The 8 crystals that contain sulfur considered here are calculated one at a time with PET-OMat-S in UPET, until one gives a shear modulus of 76 GPa within 2 GPa. For each candidate, the volume per atom has already been calculated. The values are as follows.

```json
[
  {"candidate": "Mg2Cd3SeS4 (R3m)", "volume per atom (Å³)": 25.6},
  {"candidate": "Ta2SeSN2 (P4mm)", "volume per atom (Å³)": 13.5},
  {"candidate": "Zn2Hg2TeS3 (P3m1)", "volume per atom (Å³)": 25.5},
  {"candidate": "CdSnPbS3 (P3m1)", "volume per atom (Å³)": 24.2},
  {"candidate": "Cd2Hg2SeS3 (Pmm2)", "volume per atom (Å³)": 27.5},
  {"candidate": "Ba5SeS4 (C2/m)", "volume per atom (Å³)": 34.4},
  {"candidate": "Fe2SbAsS2 (P2_1)", "volume per atom (Å³)": 15.6},
  {"candidate": "Cu2SO (R-3m)", "volume per atom (Å³)": 11.8}
]
```

For crystals that contain sulfur, earlier calculations indicate that the shear modulus is mostly lower where the volume per atom is larger. The selection of candidates follows this trend. The first calculation, for CdSnPbS3, yields 20 GPa. With the result below the target, Ta2SeSN2 follows, having a volume per atom of 13.5 Å³, which is smaller. Its result is 75 GPa. Ta2SeSN2 meets the target with 75 GPa, after two runs.